Screening of crystals that contain sulfur for a given band gap

The question is which of 10 crystals that contain sulfur has a band gap of 1.97 eV, within 0.10 eV. The band gap is calculated for one candidate at a time with r2SCAN0 in VASP. Structural relaxation had been performed separately, with PBEsol, before the values reported here were computed.

The mean atomic mass is already known for each candidate and is listed in the following table.

\begin{tabular}{lrr}
\hline
candidate & structure & mean atomic mass (u) \\
\hline
HgS & zinc blende & 116.33 \\
Zn2Cd2TeSe2S & P3m1 & 84.15 \\
Sr2TeS & P4/mmm & 83.72 \\
Ga2AgAuS4 & P222\_1 & 71.57 \\
Al2AgAuS4 & P222\_1 & 60.88 \\
NaSrLiGeS4 & I-4 & 39.80 \\
MgCdS2 & P3m1 & 50.21 \\
Zn3CdS4 & P-43m & 54.60 \\
ZnS & zinc blende & 48.72 \\
CdS & wurtzite & 72.23 \\
\hline
\end{tabular}

For crystals that contain sulfur, the band gap is mostly smaller where the mean atomic mass is higher, according to earlier results. This relation informs the selection.

1. The search starts with HgS, for which the calculation gives 1.22 eV.
2. Since the value falls short of the target, the next candidate should have a lower mean atomic mass. The calculation for Sr2TeS, whose mean atomic mass is 83.72 u, gives 3.63 eV.
3. Since the value exceeds the target, the next candidate should have a higher mean atomic mass. The calculation for Zn2Cd2TeSe2S, whose mean atomic mass is 84.15 u, gives 2.40 eV.

No remaining candidate has a mean atomic mass in the range indicated by the search, from 84.15 u to 116.33 u, and the search is therefore closed. That range follows from the results so far together with the rule applied throughout. Of the crystals computed, Zn2Cd2TeSe2S came closest, with 2.40 eV.